## Dependence of the volume per atom of Ga3InO6 (Cm) on biaxial strain in the (010) plane

At which biaxial strain in the (010) plane does Ga3InO6 (Cm) attain a volume per atom of 11.751 Å³, within 0.020 Å³? The question was addressed by a series of PET-OMat-S calculations in UPET. No settings other than -3, -2, -1 and 0 % are accessible in the calculations.

At 0 %, the first calculation yielded 11.908 Å³. Because stretching a crystal usually gives it more volume, a result that is too high indicates on which side the next setting lies. −2 % was therefore run, giving 11.585 Å³. From a straight line through the last two points, the target is expected at approximately −1.0 %, so the nearest available setting, −1 %, was used next, giving 11.743 Å³. The required value of 11.751 Å³ is reproduced within the tolerance. No further settings were tried.